Looking through crystals that contain indium for a set value of bulk modulus

We are looking for a crystal with a bulk modulus of 90.6 GPa, give or take 6.0 GPa, among 13 crystals that contain indium. Each candidate is calculated in turn with PET-OMat-S, using UPET.

The volume per atom of each candidate is known from earlier calculations:

| candidate | volume per atom (Å³) |
|---|---|
| Sc2Al3InN6 (Cm) | 10.340 |
| In2AgAsSe2 (I-4m2) | 29.242 |
| In2AsP (I-42d) | 27.991 |
| In7Au4Bi (Amm2) | 25.664 |
| Al2Ga3InN6 (C2/m) | 9.920 |
| Ga2InP3 (Imm2) | 22.596 |
| Al3Ga4InAs8 (Pm) | 24.393 |
| Zn2InCuS4 (I-42m) | 20.939 |
| In6CoCu2Pd3 (P2/m) | 19.797 |
| La2Sc2InN5 (C2/m) | 14.671 |
| Mn2In8CuAu (P422) | 20.754 |
| Y3Al2InN6 (P31m) | 15.246 |
| YZnIn (Imma) | 22.423 |

As a guide: in earlier results for crystals that contain indium, a larger volume per atom usually came with a lower bulk modulus.

A first run on Ga2InP3 returns a bulk modulus of 69.4 GPa.

Since that is too low, Mn2In8CuAu is run next for its smaller volume per atom (20.754 Å³). It gives 70.8 GPa.

As the result is below the target, the next candidate should have a smaller volume per atom. In6CoCu2Pd3, at 19.797 Å³, comes out at 88.8 GPa.

This crystal is the one sought, and the search ends.